We seek the share of Si replaced by Sn for which the mean nearest-neighbour distance of Si3Ge3N8 (R-3m) equals 1.98 Å within 0.01 Å. The calculations are done with PBE using the unnamed code. Calculations could be carried out at 0, 33.3, 66.7 and 100 % and at no other settings.

The starting point is 0 %. It gives 1.85 Å.

Since the first setting lies at one end of the range, a result that is too low leaves only one side open. The search moves to 66.7 %. This run gives 1.99 Å. The result falls within the tolerance. In total, the search took two runs.